This search targets an in-plane stress of -2.497 GPa (within 0.200 GPa) for NbSnSe2S2 (P3m1) by varying the biaxial strain in the (0001) plane. All runs use rev-vdW-DF2 in VASP. Calculations were feasible at -1.6, -0.8, +0.8 and +1.6 % and at no other setting.

I begin at -0.8 %, where I find -1.237 GPa.

At this point my result was too high. It is known that more stretching needs more tensile stress, so the next setting I chose was -1.6 %, and it yielded -2.576 GPa.

This matches the target of -2.497 GPa within the tolerance, so I stopped the search after two runs.

By interpolation between the runs, a value of exactly -2.497 GPa corresponds to roughly -1.553 %.